We search 9 point defects in crystals that contain zinc for one with a change in volume per atom of 0.8 %. A deviation of up to 0.2 % is accepted. Each candidate is calculated in turn with PBEsol in GPAW. The distance to the site's neighbours of every candidate is known from earlier calculations. It is shown below.

| candidate | crystal structure | defect | mean distance to neighbours (Å) |
|---|---|---|---|
| Zn4SiGeO8 | P3m1 | N-doped, cell of 28 atoms | 1.7226 |
| ZrZn4As2P2 | P4/mmm | 25% Te | 2.8101 |
| ZnSe | P6_3mc | Al-doped, cell of 36 atoms | 2.4304 |
| Zn2CdTeS2 | P3m1 | P-doped, cell of 36 atoms | 2.4048 |
| MgZnGe2O6 | R3 | Si-doped, cell of 40 atoms | 1.8214 |
| Zn | hcp | Ni-doped, cell of 36 atoms | 2.6337 |
| Zn3CdTeSe3 | Cm | 16.7% Sb | 2.8617 |
| Zn5SeS4 | R3m | In-doped, cell of 40 atoms | 2.6013 |
| ZnCd2HgS4 | P3m1 | 6.25% As | 2.5407 |

Among point defects in crystals that contain zinc, a larger distance to the site's neighbours mostly goes with a larger change in volume per atom. Earlier results show this. We use it to choose the next candidate.

The search begins with In-doped Zn5SeS4, which gives 2.2 %. This is above the target. A smaller distance to the site's neighbours should help. P-doped Zn2CdTeS2 has a distance to the site's neighbours of 2.4048 Å, and its result is -0.8 %. A linear estimate suggests a distance to the site's neighbours of about 2.5096 Å. No remaining candidate is closer to this than ZnCd2HgS4 with 6.25% As, at 2.5407 Å. The calculation gives 0.5 %. The search ends here without a match. The results so far, together with the rule that guided the search, place the wanted distance to the site's neighbours between 2.5407 Å and 2.6013 Å. None of the untried candidates has a distance to the site's neighbours in that range. The closest result was that of ZnCd2HgS4 with 6.25% As, at 0.5 %.